The search covers 11 crystals of two elements, looking for a maximum zone-centre phonon frequency without LO shift of 162 cm⁻¹ with a tolerance of 20 cm⁻¹. Each candidate is calculated separately with PW91 in SIESTA 5.4.2.

Earlier calculations provide the volume per atom of all candidates, as summarized below.

```
candidate           volume per atom (Å³)
HfB2 (P6/mmm)                     10.012
CdSe (zinc blende)                29.242
Si2Ge (P3m1)                      21.885
LiHg (CsCl type)                  17.335
ZrN (NiAs type)                   12.226
HfO2 (rutile)                     12.741
BaSi2 (CdI2 type)                 26.019
MoC (rock salt)                   10.508
Na3Bi (Fm-3m)                     28.595
FePd3 (Cu3Au type)                14.731
Ni3Pd (Cmmm)                      12.023
```

Among crystals of two elements, a larger volume per atom mostly goes with a lower maximum zone-centre phonon frequency without LO shift, according to earlier results. The search uses this trend to pick the next candidate.

First, BaSi2 is calculated, giving a maximum zone-centre phonon frequency without LO shift of 378 cm⁻¹.

The next candidate, CdSe, has a larger volume per atom of 29.242 Å³, chosen because the last result was too high. Its result is 164 cm⁻¹.

This crystal meets the target of 162 cm⁻¹, so the search ends after two runs.